Adjustment of pressure to reach a target mean nearest-neighbour distance in Si3Ge7 (R3m)

The search concerns Si3Ge7 (R3m) and asks which pressure brings its mean nearest-neighbour distance to 2.3911 Å, within 0.0020 Å. The answer is obtained from Tersoff calculations in LAMMPS. Calculations are available only at 0, 0.5, 1 and 2 GPa.

The first run, at 0 GPa, gives 2.4052 Å. Pressure usually brings the atoms closer together, as is known. As the value so far is too high, the search continues with 1 GPa, which produces 2.3960 Å. A straight line through the two most recent results suggests the target near 1.53 GPa. The closest available setting is at 2 GPa, and there the value is 2.3872 Å. The search ends without a setting that satisfies the tolerance. Settings 1 GPa and 2 GPa are neighbours, and the target of 2.3911 Å lies between their results. Of these, 2 GPa comes closest, at 2.3872 Å. Interpolating linearly, the target would be reached near 1.56 GPa.